Find one of 11 films that contain lanthanum whose minimum direct gap is 1.21 eV, within 0.10 eV. You compute the candidates one after another using PBEsol in the unnamed plane-wave code. The following table shows, for each candidate, the mean nearest-neighbour distance that earlier calculations report.

```
candidate,crystal structure,film,mean nearest-neighbour distance (Å)
KLaHf2O6(100),I-42m,8.5 Å,2.115
LaLuY2O6(11-20),P3m1,3.7 Å,2.124
La2SbTe3(100),P4/nmm,8.8 Å,3.088
La3YO6(11-20),P3m1,3.8 Å,2.194
La2SeNF(010),C2/m,8.1 Å,2.390
LaNbO4(101),I4_1/a,9.7 Å,1.945
LaAs2(001),P2_1/c,10.2 Å,2.659
LaTaSi2O8(100),I-4m2,6.9 Å,1.730
LaZnPO(100),P4/nmm,8.0 Å,2.313
LaY3O6(11-20),P3m1,3.7 Å,2.131
LaSbO4(001),Pbcn,7.7 Å,2.009
```

Among films that contain lanthanum, those with a larger mean nearest-neighbour distance mostly have a smaller minimum direct gap in earlier results, and this guides our choice. You start with LaTaSi2O8(100), which gives 3.34 eV. That is too high, so the next candidate has a larger mean nearest-neighbour distance: LaZnPO(100), with 2.313 Å. It gives 1.24 eV. That matches the target of 1.21 eV, and the search ends after two runs.